**Selecting one of the crystals of space group P4/mmm by its elastic constant C33**

We search 11 crystals of space group P4/mmm for an elastic constant C33 of 136.98 GPa within 8.00 GPa. The elastic constant C33 of each candidate is calculated separately with LDA in CP2K 2026.2. For each candidate, the formation energy has been calculated before. These values are summarised in the table that follows.

```
candidate    formation energy (eV/atom)
GaInS2                          -0.5520
YScN2                           -2.1961
ScInN2                          -1.1372
YInN2                           -1.0572
YScP2                           -1.6410
In2TeSe                         -0.1453
Ge2SeS                          -0.2632
GeSnS2                          -0.3706
YScAs2                          -1.5357
Zn2Sn2TeSe3                     -0.2731
GeSnSe2                         -0.2626
```

Earlier results for crystals of space group P4/mmm show that those with a higher formation energy mostly have a lower elastic constant C33. This guides the choice among the candidates.

1. Starting with In2TeSe, the result is 78.19 GPa.
2. Since the value is too low, GaInS2 is taken next for its lower formation energy of -0.5520 eV/atom. The result is 132.72 GPa.

This crystal is the one that was sought. Its value matches the target of 136.98 GPa within the tolerance.